## Screening of films with (110) faces that contain selenium for a chosen electron affinity

Among 11 films with (110) faces that contain selenium, one with an electron affinity of 4.377 eV is sought. The tolerance is 0.080 eV. Calculations use PBEsol in the unnamed code and cover one candidate per run.

The following table gives the band gap of the candidates. These values come from earlier calculations.

| candidate | crystal structure | film | band gap (eV) |
|---|---|---|---|
| Pb7Se2S5(110) | C2/m | 8.2 Å | 1.01 |
| KNaSe(110) | half-Heusler | 7.7 Å | 1.77 |
| BaSe(110) | rock salt | 6.9 Å | 1.06 |
| Bi2SeO6(110) | Ccce | 8.0 Å | 2.60 |
| MgSe(110) | rock salt | 11.7 Å | 1.17 |
| Th5Si5Se4O16(110) | – | 13 Å, Se at the surface | 1.57 |
| Pb5Te4Se(110) | I4/mmm | 12.8 Å | 0.88 |
| PbSe(110) | rock salt | 17.5 Å | 0.63 |
| GaCuSe2(110) | I-42d | 17.7 Å | 0.69 |
| InCuSe2(110) | I-42d | 6.1 Å | 0.61 |
| HfCu2Se3(110) | C2/m | 3.7 Å | 1.02 |

Among films with (110) faces that contain selenium, a larger band gap mostly goes with a smaller electron affinity. Earlier results show this. The search uses it as a guide.

The first calculation is for KNaSe(110). The result is 2.195 eV. Too low. The next pick is InCuSe2(110), whose band gap is smaller, at 0.61 eV. It gives 4.538 eV. The target should lie near a band gap of 0.69 eV, by a straight line through the last two results. GaCuSe2(110) has 0.69 eV, the nearest value left. The calculation gives 4.346 eV. This crystal is the one sought. The search ends after three runs.